# A target entropy at 298 K among crystals that contain copper

The question: which of 9 crystals that contain copper has an entropy at 298 K of 44 J/(K·mol of atoms), within 1 J/(K·mol of atoms)? The entropy at 298 K is calculated with PET-OMAD-S in UPET 0.3.1, for one candidate at a time.

Each candidate's volume per atom is already known from earlier work. Here they are.

```
candidate   structure  volume per atom (Å³)
Al2CoCu       Heusler                 11.99
CuRh3      Cu3Au type                 13.07
Cu4IBr3         P-43m                 22.93
Ti2CuRu        P4/mmm                 14.08
ScGaCu2       Heusler                 14.18
CuPt           P4/mmm                 13.23
KCu2Se2        I4/mmm                 20.64
CuIr           P4/mmm                 12.85
TiAlCuIr        F-43m                 13.74
```

Among crystals that contain copper, a larger volume per atom mostly goes with a higher entropy at 298 K. We use this to choose the next candidate.

The first candidate is Al2CoCu. Its entropy at 298 K comes out at 27 J/(K·mol of atoms).

The result is below the target. We move to Cu4IBr3, with a larger volume per atom of 22.93 Å³. Its result is 45 J/(K·mol of atoms).

That is the crystal we wanted. It took two runs.